Which of 8 crystals of 5 elements reaches an effective electron mass of 0.389 mₑ, within 0.020 mₑ? To answer this, I computed the effective electron mass of one candidate at a time with RPBE in VASP 6.6.1. For the geometries, I used structures relaxed beforehand with a different method, PBEsol. From earlier calculations, I compiled the band gap of all candidates, as listed below.

| candidate | structure | band gap (eV) |
|---|---|---|
| HfSiGe4Sn2O16 | P1 | 3.2 |
| TiSiGeSnO8 | Imm2 | 1.9 |
| Mg2AlInP2O10 | P2_1 | 4.0 |
| MgZn2CdGe2O8 | Imm2 | 1.4 |
| SiGeSnPbO8 | Imm2 | 0.6 |
| SiGeSnCO8 | Imm2 | 2.2 |
| Y2ScAlIn4N8 | P3m1 | 1.0 |
| HfSiGeSnO8 | Imm2 | 2.1 |

Within crystals of 5 elements, earlier calculations show that the effective electron mass mostly rises together with the band gap, such that a larger band gap means a larger effective electron mass. The search followed this trend.

My first calculation was for HfSiGe4Sn2O16, giving 0.612 mₑ.

Since the result is above the target, the next candidate was SiGeSnCO8, with a smaller band gap of 2.2 eV. This gave 0.390 mₑ.

The crystal thus meets the criterion, and the search was complete after two runs.